**A target shear modulus among crystals of four elements**

The runs below search 12 crystals of four elements for one with a shear modulus of 32.39 GPa, within 3.00 GPa. Candidates are taken in turn, and each is calculated with PET-OMat-S in UPET. Values of the volume per atom for all candidates, taken from earlier calculations, appear in the following table.

```
candidate   structure  volume per atom (Å³)
LaLuAl2O6       P-3m1                 12.53
K2CuPbBr6       Fm-3m                 33.52
AlGaFeF9         P3m1                 13.62
Rb2InAuI6      P4/mmm                 42.48
MgAg2SiSe4      I-42m                 25.82
ZrTaW2Mo4        R-3m                 16.68
Ti2CoNiO6          R3                 10.46
Mg3PbSe2S2       Cmmm                 21.94
La2MgAu2Sn       P3m1                 26.76
AlGa2B2P5         R3m                 17.04
Cs2SnPbI6      Pmn2_1                 47.90
ZrInFeCo        F-43m                 15.36
```

Earlier results for crystals of four elements show that those with a larger volume per atom mostly have a lower shear modulus, and this guided the choice of candidates.

For K2CuPbBr6, the first crystal tried, the result is 5.65 GPa.

That result is too low, so the next candidate is a crystal with a smaller volume per atom: MgAg2SiSe4, whose volume per atom is 25.82 Å³. It gives 14.78 GPa.

According to a linear estimate based on the last two results, a volume per atom of about 10.97 Å³ should meet the target. Of the remaining candidates, Ti2CoNiO6 lies closest at 10.46 Å³, and the calculation returns 73.68 GPa.

From a straight line through the previous two points, the target should correspond to a volume per atom of about 21.23 Å³. The candidate nearest to this is Mg3PbSe2S2, with 21.94 Å³, which gives 32.55 GPa.

This crystal is therefore the one the search was looking for, found after four runs.